We ask which of 14 crystals that contain vanadium has a volume per atom of 11.61 Å³, within 0.40 Å³. The volume per atom is calculated with PBE+U in VASP 6.6.1, one candidate at a time. The known mean atomic mass of each candidate is shown below.

```json
[
  {"candidate": "V4PbO8 (C2/m)", "mean atomic mass (u)": 41.5},
  {"candidate": "Rb2V2Sb2O7 (P-3m1)", "mean atomic mass (u)": 48.3},
  {"candidate": "KCa2V3O10 (P4/mmm)", "mean atomic mass (u)": 27.0},
  {"candidate": "MgVAg2F7 (Imma)", "mean atomic mass (u)": 38.5},
  {"candidate": "CaMgV2O6 (Cmcm)", "mean atomic mass (u)": 26.2},
  {"candidate": "LuV4Ag3O12 (C2/m)", "mean atomic mass (u)": 44.7},
  {"candidate": "VFeGe2O6 (C2/c)", "mean atomic mass (u)": 34.8},
  {"candidate": "K2MgVF7 (Imma)", "mean atomic mass (u)": 26.0},
  {"candidate": "Cs3RbV2F12 (P-4m2)", "mean atomic mass (u)": 45.2},
  {"candidate": "VFeO3F (Cmc2_1)", "mean atomic mass (u)": 29.0},
  {"candidate": "K3ScV2O8 (P-3m1)", "mean atomic mass (u)": 28.0},
  {"candidate": "Li2V3GaO8 (P2/c)", "mean atomic mass (u)": 26.0},
  {"candidate": "Li5VSi2O8 (C2)", "mean atomic mass (u)": 16.9},
  {"candidate": "V2PO5 (C2/c)", "mean atomic mass (u)": 26.6}
]
```

Within crystals that contain vanadium, earlier results link a higher mean atomic mass to a larger volume per atom in most cases, which offers a guide for the search.

The search starts with CaMgV2O6, whose volume per atom is found to be 10.86 Å³. Since the value is too low, we move to a crystal with a higher mean atomic mass, namely K3ScV2O8 at 28.0 u. Its result is 16.06 Å³. This is too high, so a crystal with a lower mean atomic mass is chosen next: V2PO5, with a mean atomic mass of 26.6 u. It gives 11.80 Å³. This crystal is therefore the one being looked for, and the search stops.